The task is to determine the number of layers at which the band gap of SnSeS (P3m1) reaches 0.779 eV, within 0.020 eV. This is addressed by calculations with RPBE+D3 in GPAW 26.7.0. The geometries were taken from an earlier relaxation with PBE+D3(BJ). Only the following settings can be evaluated: 1, 2, 3 and 4 layers.

A first calculation at 2 layers yields 0.883 eV. The value is too high, and one run alone does not indicate the direction of change. A second run at 4 layers gives 0.725 eV.

The results at 2 layers and 4 layers lie on either side of the target. A run at 3 layers, between them, gives 0.787 eV. This meets the tolerance, and the search is complete after three runs.